The task is to find, among 14 crystals that contain cadmium, one whose electronic permittivity is 2.5 to within 0.1. Each candidate is calculated in turn with PBE in VASP 6.6.1. From earlier calculations we already know the band gap of every candidate. These values are collected in the following table.

```
candidate  structure  band gap (eV)
CdF2        P4_2/mnm          2.882
MgCd2S3        I-4m2          1.656
MgZn6CdS8      P-42m          1.952
Zn5CdS6         P31m          1.831
Zn2CdS3         P3m1          1.395
Cd2SiO4       I4/mmm          0.382
Y2ZrCdO6      P2_1/c          2.026
Li6CdCl8       Fm-3m          4.184
Mg2ZnCdO4       Amm2          1.502
SrCdF4        P4/mmm          3.897
ZnBeCdS3        P3m1          1.752
CdAl2O4       spinel          2.671
MgIn4CdO8      F-43m          1.319
Sc2CdSe4       P-42m          1.646
```

Among crystals that contain cadmium, a larger band gap has mostly gone with a lower electronic permittivity in earlier results. This tells us where to look first. The first candidate is Y2ZrCdO6, and its electronic permittivity comes out as 4.7. Too high. We therefore choose SrCdF4, with a larger band gap of 3.897 eV, and obtain 2.5. This crystal is the one we were looking for, since its result lies within the tolerance of the target.